### Screening crystals of the CsCl type for a chosen density

We now ask which of 11 crystals of the CsCl type has a density of 9.466 g/cm³, within 0.400 g/cm³, calculating the density for one candidate at a time with r2SCAN in VASP. For each candidate the mean atomic mass is already known, as the following table shows.

```
candidate  mean atomic mass (u)
TiTc                       72.4
AlPd                       66.7
LiAg                       57.4
PdBi                      157.7
TlBi                      206.7
GaPd                       88.1
LiMg                       15.6
InPd                      110.6
ZrPt                      143.2
CuAu                      130.3
PtMo                      145.5
```

Earlier results for crystals of the CsCl type show that those with a higher mean atomic mass mostly have a higher density, and this guides our choice among the candidates.

For the first candidate, PdBi, the density comes to 12.335 g/cm³.

As the last result is too high, we pick InPd, whose mean atomic mass of 110.6 u is lower, and find 10.478 g/cm³.

The straight line through the two most recent results reaches the target at a mean atomic mass of about 84.9 u. Choosing the nearest remaining crystal, GaPd with 88.1 u, we find 10.006 g/cm³.

By a linear estimate from the last two results, the target should lie at a mean atomic mass of about 62.4 u. The candidate left that comes nearest is AlPd, with 66.7 u, and its result is 7.793 g/cm³.

If we draw a straight line through the last two results, the target falls at a mean atomic mass of roughly 82.9 u. The closest remaining candidate is TiTc, at 72.4 u, which yields 8.184 g/cm³.

So the search comes to an end without finding the crystal. If the guiding rule holds, its mean atomic mass ought to lie between 72.4 u and 88.1 u, and the results gathered so far agree with that, but no candidate we have not yet tried has a mean atomic mass in this range. The closest value we obtained was 10.006 g/cm³, for GaPd.